Using VASP 6.6.1 with HLE16, we calculate the band gap of 12 crystals of two elements, one at a time, looking for a value of 1.923 eV within 0.100 eV. Structural relaxation was done beforehand, with r2SCAN. The table below lists the mean atomic mass of each candidate, which is already known.

| candidate | structure | mean atomic mass (u) |
|---|---|---|
| Ca3N2 | R-3c | 29.65 |
| Si4Ge | C2/m | 36.99 |
| BaSe3 | C2/m | 93.56 |
| Si4Sn | C2/m | 46.21 |
| InSb | zinc blende | 118.29 |
| SnO2 | Pbcn | 50.24 |
| GaN | wurtzite | 41.87 |
| BaSe3 | P4/mbm | 93.56 |
| SnS2 | Fd-3m | 60.94 |
| Mg3N2 | R-3c | 20.19 |
| BeO | zinc blende | 12.51 |
| Ta2Se5 | C2/c | 108.11 |

Earlier results for crystals of two elements show that those with a higher mean atomic mass mostly have a smaller band gap, and we use this to guide the choice.

We start with Si4Sn. Its band gap is calculated to be 0.818 eV. The value lies below the target, and the next choice is therefore Ca3N2, with a lower mean atomic mass of 29.65 u. Its result is 1.962 eV. This is the crystal we were looking for, so the search stops here.